The question for this entry: which of 10 antimony-doped crystals that contain germanium has a maximum gap near the Fermi level of 0.436 eV, within 0.050 eV? We calculate the maximum gap near the Fermi level with r2SCAN in VASP 6.6.1, one candidate at a time.

The following table collects the distance to the site's neighbours of the candidates from earlier calculations.

```
candidate	crystal structure	defect	mean distance to neighbours (Å)
GeSiC2	P-4m2	Sb-doped, cell of 32 atoms	2.09
GeO2	P4_2/mnm	Sb-doped, cell of 24 atoms	2.02
Si3Ge2Sn	P3m1	Sb-doped, cell of 24 atoms	2.61
Si5Ge2SnC4	R3	Sb-doped, cell of 24 atoms	2.50
Si7Ge9	P3m1	Sb-doped, cell of 48 atoms	2.60
SiGeSn2O8	Cmmm	Sb-doped, cell of 24 atoms	2.06
SiGe	I2_12_12_1	Sb-doped, cell of 32 atoms	2.60
Si7Ge	P-43m	Sb-doped, cell of 32 atoms	2.57
Si6Ge	R3m	Sb-doped, cell of 42 atoms	2.57
Si3Ge3N8	R3	Sb-doped, cell of 28 atoms	2.06
```

Earlier results tell us that for antimony-doped crystals that contain germanium, the maximum gap near the Fermi level is mostly smaller when the distance to the site's neighbours is larger. That guides the choice here.

For Sb-doped Si3Ge3N8, the first candidate, the maximum gap near the Fermi level is 1.409 eV.

Above target, so we go to Sb-doped Si7Ge, whose distance to the site's neighbours is larger at 2.57 Å. Result: 0.426 eV.

That is close enough to 0.436 eV, and this crystal is the one we were after.